Tuning the uniaxial stress of ZrTiSi4 (F222) by strain along [100] under uniaxial stress

Target: a uniaxial stress of -6.526 GPa for ZrTiSi4 (F222), to within 0.600 GPa. Variable: strain along [100] under uniaxial stress. Calculations: PBE, VASP. Calculations are available only at -2.4, -1.2, +1.2 and +2.4 %.

The search begins at +2.4 % with a result of 6.075 GPa.
It is known that more stretching needs more tensile stress. As the value so far is too high, the search continued with -1.2 %. The result was -3.349 GPa.
The straight line through the previous two results meets the target at roughly -2.4 %, so the next run is at -2.4 %, the closest setting available. It gives -6.919 GPa.
This meets the target within the tolerance. No further runs were made.